**Locating the shear strain between [110] and [001] at which La2InNi2 (P4/mbm) attains a required mean nearest-neighbour distance**

To identify the shear strain between [110] and [001] giving a mean nearest-neighbour distance of 2.7696 Å (tolerance 0.0004 Å) for La2InNi2 (P4/mbm), we performed PBEsol calculations in Quantum ESPRESSO 7.5 at several settings. Runs are available at 0, +1.5, +3 and +4.5 % and at no other settings.

We began at 0 %, which yields 2.7782 Å.
Since the first run was made at an extreme setting and the value obtained was too high, the remaining settings all lie on one side. Of these, +3 % is the next, and it gives 2.7723 Å.
From the last two runs, a linear estimate puts the target at approximately +4.4 %. At +4.5 %, the closest available setting, the value is 2.7697 Å.
This lies within the tolerance, and the search ends here.